At which share of Hf replaced by Zr does the lattice parameter a of HfSnSe4 (single layer) come to 3.796 Å? We accept results within 0.001 Å. The calculations use PBE in CP2K. Only the following settings are possible for the runs: 0, 25, 50, 75 and 100 %.

We start at 75 %. The result is 3.800 Å. The value is too high. With only one run, we do not know which direction helps. We try 100 % next and get 3.803 Å. Fitting a straight line to the last two runs, we expect the target at about 42 %. We run at 50 %, as close as we can get. The result is 3.796 Å. This result is within the tolerance. The search took three runs in total.

The table below lists all runs in the order they were made.

| share replaced (%) | a (Å) |
|---|---|
| 75 | 3.800 |
| 100 | 3.803 |
| 50 | 3.796 |